Locating a crystal with a specified change in volume per atom among bismuth-doped crystals

Which of the 8 bismuth-doped crystals has a change in volume per atom of 1.7 %, to within 0.2 %? The change in volume per atom is calculated for one candidate at a time with PET-OMat-S in UPET.

The candidates and their distance to the site's neighbours, as found in earlier calculations, are as follows.

```
candidate   crystal structure                      defect  mean distance to neighbours (Å)
NbO2                   I4_1/a  Bi-doped, cell of 24 atoms                           2.3005
SnPb2O4              P4_2/mbc  Bi-doped, cell of 28 atoms                           2.2766
Si3SnC4                  P3m1  Bi-doped, cell of 32 atoms                           2.1926
CdCu2SiTe4              I-42m  Bi-doped, cell of 32 atoms                           2.7160
LuSc2F9                  Cmmm  Bi-doped, cell of 24 atoms                           2.2459
SiGe                      R3m  Bi-doped, cell of 30 atoms                           2.6816
Ti4C3N                  Pm-3m  Bi-doped, cell of 32 atoms                           2.3105
MgAgSb                 P4/nmm  Bi-doped, cell of 24 atoms                           3.1098
```

In earlier results for bismuth-doped crystals, crystals whose distance to the site's neighbours is larger mostly have a change in volume per atom that is smaller. This trend steers the search.

For the first candidate, Bi-doped SnPb2O4, the result is 3.2 %.

As the value exceeds the target, a crystal with a larger distance to the site's neighbours is chosen next. This is Bi-doped SiGe, at 2.6816 Å, and the result is 2.5 %.

The result lies above the target. We therefore move to a larger distance to the site's neighbours and try Bi-doped CdCu2SiTe4 (2.7160 Å), which gives 0.5 %.

The search ends here without a match. On the basis of the results so far and the rule guiding the search, the wanted crystal should have a distance to the site's neighbours between 2.6816 Å and 2.7160 Å, but none of the candidates not yet calculated falls in that range. The closest result was that of Bi-doped SiGe, at 2.5 %.